One by one, 13 films with (100) faces can be calculated with PBE in VASP 6.6.1. The question is which of them has an ionisation energy of 4.976 eV, within 0.100 eV.

The table shows the band gap for every candidate, taken from earlier calculations.

| candidate | crystal structure | film | band gap (eV) |
|---|---|---|---|
| LaLuO3(100) | Pnma | 6.0 Å | 2.98 |
| Ag3BrCl2(100) | Immm | 6.0 Å | 0.69 |
| SnO2(100) | – | 7 Å, O at the surface | 1.55 |
| InHO2(100) | Pmn2_1 | 10.0 Å | 1.51 |
| ZrHfS4(100) | I-4m2 | 5.1 Å | 1.31 |
| GaIn2N3(100) | Cmc2_1 | 15.6 Å | 0.42 |
| Si3Ge2C(100) | Imm2 | 3.6 Å | 0.82 |
| BaCdSbF(100) | P4/nmm | 4.6 Å | 0.68 |
| Ga3BiAs2(100) | I-4m2 | 4.2 Å | 0.57 |
| ZnO(100) | P4_2/mnm | 8.4 Å | 1.11 |
| TaNbO5(100) | Pmn2_1 | 5.8 Å | 2.31 |
| TiO2(100) | P4_2/mnm | 9.3 Å | 2.40 |
| Sr2HfSnO6(100) | I4/m | 5.8 Å | 2.83 |

The search is guided by earlier results for films with (100) faces, in which a larger band gap usually came with a higher ionisation energy.

The first candidate is BaCdSbF(100), with an ionisation energy of 3.691 eV. The value is below the target, so the next choice is SnO2(100), with a larger band gap of 1.55 eV, and it gives 7.991 eV. A straight line through the last two results puts the target at a band gap of about 0.94 eV. Of the crystals left, Si3Ge2C(100) comes nearest, at 0.82 eV, and gives 4.984 eV. This time the value, 4.984 eV for Si3Ge2C(100), lies within tolerance, so the search stops after three runs.